At what biaxial strain in the (0001) plane does TaWS4 (P-6m2) reach a strain normal to the plane of 0.648 %, within 0.070 %? To find out, I run calculations with rev-vdW-DF2 in CP2K. The setup allows runs at -2, -1, +1 and +2 %, with no settings in between or beyond these.

First run: at +2 %, the value is -0.655 %.

The value so far is too low. Since a crystal that is stretched in a plane usually gets thinner across it, the next run moves to -1 %, which gives 0.343 %.

A linear estimate from the last two points puts the target near -1.9 %. I run at -2 %, the closest setting, and get 0.689 %.

That is close enough to the target of 0.648 %, and the search stops after three runs.